# The biaxial strain in the (110) plane at which TiCdCu2S4 (I-42m) reaches a given volume per atom

We seek the biaxial strain in the (110) plane at which TiCdCu2S4 (I-42m) has a volume per atom of 19.254 Å³, to within 0.020 Å³, and determine it with PBEsol calculations in the unnamed plane-wave code. We are restricted to the settings -2.25, -1.5, -0.75 and 0 %, since these are the only ones for which calculations can be run.

We begin at 0 % and obtain 19.502 Å³.

It helps here to recall that stretching a crystal usually gives it more volume. The value obtained so far is too high, so the next run uses -0.75 %, on the side this indicates, and yields 19.373 Å³.

The last two runs, joined by a straight line, point to roughly -1.44 %. At -1.5 %, the nearest available setting, the result is 19.242 Å³.

This lies within the tolerance of the target, so the search ends after three runs.